### Search among crystals with the half-Heusler structure that contain gold for a given volume per atom

This search goes through 9 crystals with the half-Heusler structure that contain gold, one at a time, until one shows a volume per atom of 22.290 Å³ within 0.200 Å³. Method: PBEsol in GPAW 26.7.0. Each candidate is listed with its mean atomic mass, which is already known.

```
candidate  mean atomic mass (u)
MgAuSb                    114.3
AuSiAs                    100.0
InCuAu                    125.1
AlInAu                    112.9
LuAlAu                    133.0
YAuSn                     134.9
ScAuSn                    120.2
CaAuP                      89.3
InAuBi                    173.6
```

The choice follows earlier results for crystals with the half-Heusler structure that contain gold: those with a higher mean atomic mass mostly have a larger volume per atom as well. AlInAu is calculated first and gives 20.615 Å³. Since the value is too low, YAuSn is tried next for its higher mean atomic mass of 134.9 u. It gives 24.339 Å³. Linear estimate from the last two results: a mean atomic mass of about 122.8 u. Next is InCuAu (125.1 u), the closest left, with 19.647 Å³. A straight line through the last two results puts the target at a mean atomic mass of about 130.6 u. Of those left, LuAlAu comes nearest (133.0 u) and gives 22.188 Å³. That matches the target of 22.290 Å³ within the tolerance. Search done after four runs.